## The volume per atom across crystals of space group Cm and the search for a desired value

There are 9 crystals of space group Cm to choose from, and the aim is a volume per atom of 10.65 Å³, within 0.20 Å³. Each candidate's volume per atom is computed separately at the SevenNet-l3i5 level in SevenNet.

The table below gives the mean atomic mass of each candidate, which is known in advance.

| candidate | mean atomic mass (u) |
|---|---|
| Hf2Sn2S5O3 | 66.9 |
| Al2SiGeO7 | 24.2 |
| Ge2Sb2Te5 | 114.1 |
| Mg2Zn2Cd2SO5 | 43.0 |
| CoNiPt2 | 126.9 |
| BaSrTi2O6 | 41.7 |
| BaPbSO5 | 57.1 |
| LuZrAuPt3 | 174.7 |
| Si6GeC | 31.6 |

For crystals of space group Cm, previous results indicate that the volume per atom tends to be larger when the mean atomic mass is higher. This tendency informs which candidate is tried. The first candidate is Si6GeC, whose volume per atom comes out at 18.41 Å³. The value lies above the target, and Al2SiGeO7, whose mean atomic mass of 24.2 u is lower, is tried next. The result is 10.75 Å³. This crystal therefore meets the requirement, and the search is complete.